The question here is which share of Ti replaced by Hf gives TiNiSi (half-Heusler) a volume per atom of 15.38 Å³, within 0.09 Å³, and we settled it with PBEsol calculations in Quantum ESPRESSO. Calculations are available only at 0, 25, 50, 75 and 100 %, so the answer is limited to these settings.

A first calculation at 0 % yields 13.99 Å³. With the first run at an extreme setting giving too low a value, there was only one way to go, and 25 % was run next, giving 14.46 Å³. A straight line through the last two runs reaches the target at about 74 %. The nearest available setting is 75 %, which gives 15.34 Å³. The target, 15.38 Å³, is thus reached within the tolerance after three runs, and the search ends.

For reference, the runs just described are summarised below in the order in which they were performed.

| share replaced (%) | volume per atom (Å³) |
|---|---|
| 0 | 13.99 |
| 25 | 14.46 |
| 75 | 15.34 |